## Progress on a search of crystals of three elements by effective hole mass

Which of the 9 crystals of three elements reaches an effective hole mass of 0.290 mₑ, within 0.040 mₑ? We answer this by calculating candidates one at a time with optB88-vdW in CP2K. The crystal structures were relaxed beforehand with rev-vdW-DF2, a different method from the one used for these values.

The table below lists the band gap of each candidate, taken from earlier calculations.

```
candidate	structure	band gap (eV)
W4SeS7	P3m1	0.8
WMo3Te8	Pmm2	0.7
W2SeS3	Cm	1.0
InBN2	Pmmn	0.6
Sn2SeS3	P3m1	0.6
Zr2SeS3	P3m1	0.5
Sc4GeTe7	P-3m1	0.5
WMo3Te8	Imm2	0.7
Al3Ga5N8	Pmm2	1.9
```

For crystals of three elements, previous results suggest that the band gap and the effective hole mass tend to rise together: a larger band gap mostly means a larger effective hole mass. The search makes use of this.

The search begins with W2SeS3, with an effective hole mass of 0.735 mₑ. The target lies lower, so we went to a crystal with a smaller band gap: Zr2SeS3, at 0.5 eV, which gives 0.310 mₑ. This crystal meets the target within the tolerance, so no further candidates were needed after two runs.